## Target minimum direct gap among crystals that contain bismuth

Which of 12 crystals that contain bismuth has a minimum direct gap of 0.84 eV within 0.09 eV is determined by LDA calculations in SIESTA, one candidate at a time. The mean nearest-neighbour distance of each candidate is known from earlier calculations:

| candidate | mean nearest-neighbour distance (Å) |
|---|---|
| Ca2VBiO6 (I4/m) | 2.0120 |
| LiZr2BiO6 (Pmm2) | 2.0612 |
| GaAg2BiO4 (P-3m1) | 2.0801 |
| AlBiO3 (R3c) | 1.9850 |
| InBi2SbS6 (R3m) | 2.7077 |
| TiHgBi2O6 (P4mm) | 1.9967 |
| AlBiO3 (R3m) | 1.9539 |
| LiZr2BiS6 (Pmm2) | 2.4381 |
| NaBiF4 (R-3m) | 2.3179 |
| Bi2O3 (Fd-3m) | 2.1722 |
| LiZr2BiSe6 (Pmm2) | 2.5856 |
| PbBi2Te4 (R-3m) | 3.1186 |

Among crystals that contain bismuth, a larger mean nearest-neighbour distance has mostly gone with a smaller minimum direct gap in earlier results. The search uses this as a guide.

PbBi2Te4 comes first and gives 0.38 eV. Too low, so we move to a smaller mean nearest-neighbour distance: InBi2SbS6, with 2.7077 Å, gives 0.40 eV. The result is too low. Next is LiZr2BiSe6, whose mean nearest-neighbour distance is smaller (2.5856 Å), giving 0.84 eV. With the target of 0.84 eV met within tolerance, this crystal ends the search. In total, three runs were made.